## Finding the thickness of a film with (001) faces that gives NaBr (rock salt) a chosen band gap

Our question: at what thickness of a film with (001) faces does the band gap of NaBr (rock salt) reach 4.315 eV, within 0.006 eV? We answer it with PBE+D3 calculations in GPAW. The crystal structures were relaxed beforehand, with PBEsol. Our choice is limited to 5.9, 8.9, 11.8 and 14.8 Å. Any other setting is outside what we can compute.

Our starting point is 11.8 Å. There the value is 4.298 eV. That is too low. One run does not tell us which way to go. So we make a second run, at 5.9 Å. It gives 4.394 eV. The runs at 5.9 Å and 11.8 Å sit on either side of the target. A setting between them is next: 8.9 Å. It gives 4.313 eV. The result lies within the tolerance. The search is over after three runs.

Below, each run appears once, in the order in which it was made.

| thickness (Å) | band gap (eV) |
|---|---|
| 11.8 | 4.298 |
| 5.9 | 4.394 |
| 8.9 | 4.313 |